Among 15 crystals of space group P2_1/c that contain oxygen, we look for a mean nearest-neighbour distance of 2.001 Å within 0.010 Å. Candidates are run one after another with MACE-MPA-0+D3(BJ) in MACE 0.3.16. Each candidate's mean atomic mass is known beforehand and given below.

```
candidate	mean atomic mass (u)
TeSeO6	38
SiGeO4	27
ZrTiO4	34
HfO2	70
NaTeHO4	31
ZrO2	41
ZrSiO4	31
SbAsO3	49
Y2Si2O7	31
TiO2	27
YTaO4	56
Ba2TaBiO6	76
CaMgO4	21
Na2Be2O3	16
TaNO	70
```

Guiding the search is a trend seen earlier in crystals of space group P2_1/c that contain oxygen, whose members with a higher mean atomic mass mostly show a larger mean nearest-neighbour distance.

The first candidate is SiGeO4, with a mean nearest-neighbour distance of 1.790 Å. Too low. Moving to a higher mean atomic mass, we try YTaO4 (56 u) and get 2.008 Å. Here the search ends, since this is the crystal that was looked for.